We look for a crystal with a density of 5.43 g/cm³, within 0.09 g/cm³, among 11 crystals of space group Cmmm. Candidates are calculated one at a time with MACE-MPA-0+D3(BJ), using MACE.

Each candidate's mean atomic mass is already available and is shown in the table below.

| candidate | mean atomic mass (u) |
|---|---|
| GeTeO4 | 44.04 |
| La2ScAl3O9 | 36.51 |
| SiGeO4 | 27.45 |
| VAlO4 | 23.65 |
| Y3TaO7 | 50.88 |
| SnSiO4 | 35.13 |
| TaBiO4 | 75.65 |
| InAuF4 | 64.63 |
| HfTiO4 | 48.39 |
| ZrSiGe2O8 | 32.71 |
| ZrTiO4 | 33.85 |

For crystals of space group Cmmm, earlier results indicate that the density is mostly higher where the mean atomic mass is higher. The choice of candidates follows this trend. We start with GeTeO4, which gives 6.07 g/cm³. The result is above the target. We therefore move to a crystal with a lower mean atomic mass, namely SnSiO4 (35.13 u), which gives 5.80 g/cm³. This is too high, so the next candidate has a lower mean atomic mass: ZrSiGe2O8, whose mean atomic mass is 32.71 u. It gives 5.48 g/cm³. This is the crystal the search was looking for.